Pressure as a means of setting the volume per atom of WMoN2 (P-3m1)

This study identifies, by calculation, the pressure required for the volume per atom of WMoN2 (P-3m1) to equal 10.04 Å³ within 0.02 Å³. All runs use PBE as implemented in VASP. Runs are available exclusively at 0, 4, 8 and 16 GPa, and no intermediate settings were examined.

An initial run at 0 GPa yields 10.16 Å³. The result to date is too high. It is established that pressure lowers the volume per atom, so the search continues with 8 GPa, for which a value of 9.95 Å³ is obtained. From a linear estimate through the last two points, the target should lie at roughly 4.6 GPa. At 4 GPa, the closest available setting, we obtain 10.05 Å³. The target is reproduced within the tolerance, and the search terminates at this point.